### InP (wurtzite): adjusting strain along [0001] under uniaxial stress to obtain a required band gap

For InP (wurtzite), the question is which strain along [0001] under uniaxial stress yields a band gap of 1.29 eV, within 0.02 eV. The answer is sought through GLLB-SC calculations performed with GPAW. The crystal structures had been relaxed beforehand with PBEsol. Only the settings 0, +1.2, +2.4 and +3.6 % are accessible to the calculations.

At +3.6 %, the initial calculation yields 1.14 eV.

An extreme setting was used for the first run, and the resulting value fell short of the target. The remaining settings all lie on one side of it. Of these, +1.2 % came next and gave 1.42 eV.

A straight line through the last two runs reaches the target at about +2.3 %. The nearest available setting, +2.4 %, gives 1.29 eV.

The target is thereby reached within the tolerance, which ends the search after a total of three runs.

For reference, every run from the preceding account is given below in the sequence in which it was made.

| strain (%) | band gap (eV) |
|---|---|
| 3.6 | 1.14 |
| 1.2 | 1.42 |
| 2.4 | 1.29 |